The pressure of GaN (wurtzite) depends on the isotropic strain. We look for the isotropic strain that gives -4.4 GPa, within 0.6 GPa. For this we run PBEsol calculations in the unnamed plane-wave code. Only a fixed set of settings is available. These are +0.6, +1.2, +1.8, +2.4 and +3 %.

At +1.8 %, the first run gives -9.0 GPa. So far the result is too low. Since compressing the lattice raises the pressure, we move to +1.2 %. The result is -6.2 GPa. A linear estimate from the last two runs points to about +0.81 %. We take the nearest setting, +0.6 %. The result is -3.2 GPa. The search ends without a match. The results for +0.6 % and +1.2 % lie on either side of -4.4 GPa. Both miss the tolerance. We report +0.6 %, with -3.2 GPa, as the closest. Between the two results, a straight line reaches -4.4 GPa at about +0.84 %.